We search 9 crystals that contain molybdenum for one with a Young's modulus of 334 GPa within 10 GPa, calculating Young's modulus with PET-OMat-S in UPET for one candidate at a time. The formation energy of the candidates, known from previous calculations, is listed below.

\begin{tabular}{lrr}
\hline
candidate & structure & formation energy (eV/atom) \\
\hline
Ta2WMoP4 & P3m1 & -0.721 \\
Hf2MoCN2 & Imm2 & -1.142 \\
Al10CuMo & R-3 & -0.081 \\
NiMoSi & half-Heusler & 0.028 \\
TaWMo2P4 & Pmm2 & -0.662 \\
TaWMo3 & Cm & -0.074 \\
FeMoGe & P-62m & -0.047 \\
CrMoCN & P-6m2 & -0.268 \\
TaNbAgMo3 & Cmm2 & 0.119 \\
\hline
\end{tabular}

For crystals that contain molybdenum, a lower Young's modulus is mostly found together with a higher formation energy, according to earlier results. Candidates are chosen accordingly.

1. Initial candidate: NiMoSi, with 59 GPa.
2. The last value lies below the target. Moving to a lower formation energy, Ta2WMoP4 (-0.721 eV/atom) is calculated, and 328 GPa is obtained.

This crystal meets the criterion. The search ends after two runs.